Goal: find the strain along [0001] under uniaxial stress at which the band gap of ZnS (P6_3mc) reaches 2.678 eV, within 0.006 eV. Calculated with r2SCAN in VASP. Settings are limited to -1, 0, +1 and +2 %. Other values cannot be run.

First run at 0 %: 2.737 eV.

Over the target. A second setting is needed, +2 %. Result is 2.621 eV.

From a straight line through the last two results: about +1.0 %. Nearest setting, +1 %, gives 2.682 eV.

The result is within the tolerance. The search is finished after three runs.